At which biaxial strain in the (10-10) plane does the density of Cu2AgAu (P3m1) equal 11.946 g/cm³, within 0.020 g/cm³? EAM calculations in LAMMPS are used to answer this. Runs are available at -2.4, -1.2, 0, +1.2 and +2.4 % and at no intermediate or further settings.

The run at -1.2 % is the first and gives 12.253 g/cm³.

The result so far is too high. Since stretching a crystal usually lowers its density, the next run used +1.2 %, which gave 12.038 g/cm³.

A linear estimate from the last two results gives about +2.2 %. The closest setting that can be used is +2.4 %, and it gives 11.938 g/cm³.

This meets the target within the tolerance. The search stops here, with three runs made in total.